### Finding the biaxial strain in the (100) plane that gives a target volume per atom for Ba3Al2Si2 (Immm)

Target: volume per atom of Ba3Al2Si2 (Immm) equal to 31.147 Å³ within 0.200 Å³, varying biaxial strain in the (100) plane. Method PBE, code SIESTA 5.4.2. Only -3, -1.5, 0, +1.5 and +3 % can be run, and nothing in between.

At -1.5 % the result is 30.851 Å³. Current result: too low. Stretching a crystal usually gives it more volume, so the correction points one way, and +1.5 % is the next run. It gives 32.402 Å³. The target lies between the results at -1.5 % and +1.5 %, so next is 0 %: 31.617 Å³. Between -1.5 % and 0 % there is no other available setting, and the target, 31.147 Å³, lies between their results without either one being within the tolerance. -1.5 % comes closest with 30.851 Å³. Interpolating linearly gives roughly -0.9 % for the target.